## Which strain along [001] under uniaxial stress gives SnO2 (rutile) the volume per atom we want

This search looks for the strain along [001] under uniaxial stress that gives SnO2 (rutile) a volume per atom of 12.150 Å³, within 0.005 Å³. All runs use PBEsol in VASP 6.6.1. Only a fixed set of settings is available for runs, namely -3, -2, -1 and 0 %.

At 0 %, the first calculation gives 12.214 Å³.

The value so far is too high. Since stretching a crystal usually gives it more volume, the next setting to try is -2 %, and it gives 12.149 Å³.

That lands within the tolerance, so we are done after two runs.